LDA+U calculations in SIESTA 5.4.2, one candidate at a time, are used to find which of 13 crystals that contain titanium reaches a density of 7.15 g/cm³ within 0.20 g/cm³.

The table gives the known mean atomic mass of every candidate.

```
candidate     structure  mean atomic mass (u)
HfTiO4            I-4m2                 48.39
TiO2           I4_1/amd                 26.62
TiNiBr2O2          Pmm2                 49.73
ZrTiSn2O6          P4mm                 47.25
TiPbBi2O6            R3                 76.90
MgTiO3              R3c                 24.03
TiSi2SnO8          Pmmm                 29.23
Rb2NaTi2AgO6         C2                 41.13
TiSnPb2O6         Fm-3m                 67.70
HfTi2Pb3O9         P4mm                 69.32
Ca2TiSnO6          Amm2                 34.27
BaSrHfTiO6          I-4                 54.73
Sr4TiSnO8          C2/m                 46.07
```

For crystals that contain titanium, earlier results link a higher mean atomic mass mostly to a higher density. This guides the selection.

1. The calculation begins with MgTiO3 and yields 3.97 g/cm³.
2. The value is too low. BaSrHfTiO6, with a higher mean atomic mass (54.73 u), gives 7.09 g/cm³.

BaSrHfTiO6 meets the target with 7.09 g/cm³, after two runs.